For HfCoW (Fmmm), we want the biaxial strain in the (100) plane at which its in-plane stress equals 5.60 GPa within 0.60 GPa. Runs with PBEsol in GPAW settle this. Calculations were possible only at -1.5, -0.75, +0.75 and +1.5 %.

We start at -0.75 %, which gives -3.13 GPa. The value so far is too low. Since more stretching needs more tensile stress, the next setting should lie on the side that corrects this, so we try +0.75 %, which gives 2.93 GPa.

Going by a straight line through the last two runs, the target lies at about +1.41 %. So the next run is at +1.5 %, the nearest possible setting, which gives 5.62 GPa. The result is within the tolerance, so the search is complete after three runs in total.